## Finding the pressure that gives K2ScTlBr6 (Fm-3m) a chosen effective electron mass

Our goal: tune the pressure until the effective electron mass of K2ScTlBr6 (Fm-3m) comes to 1.02 mₑ, to within 0.01 mₑ. Each run is a PBEsol calculation done in GPAW. The list of possible settings is short: 0, 2, 4 and 8 GPa. Nothing outside that list can be run.

The first run is at 8 GPa, and it gives 0.78 mₑ. Starting at the edge of the available settings gave a value below what we want. Nothing lies past that edge, so the search can only continue inward, with 2 GPa. That run gives 0.93 mₑ. If we draw a straight line through the last two points, it hits the target near -1.6 GPa. So we run at 0 GPa, the closest available setting, and get 1.02 mₑ. This result is close enough to the target of 1.02 mₑ, which ends the search.

Every run mentioned so far appears in the table below, earliest first.

| pressure (GPa) | electron mass (mₑ) |
|---|---|
| 8 | 0.78 |
| 2 | 0.93 |
| 0 | 1.02 |